Setting the pressure of Si (diamond) by isotropic strain

Sought here is the isotropic strain at which Si (diamond) attains a pressure of −7.3 GPa, within 0.4 GPa, as calculated with LDA in the unnamed code. Runs are restricted to -2, +2, +2.5 and +3 %, and no intermediate settings can be computed.

At −2 %, the first run gives 6.6 GPa. It is known that compressing the lattice raises the pressure. As the current value is too high, the next setting is +2 %, and it gives −5.0 GPa.

According to a straight line through the last two runs, about +2.79 % should meet the target. The run at +3 %, the closest setting, gives −7.1 GPa. With this, the search is complete after three runs.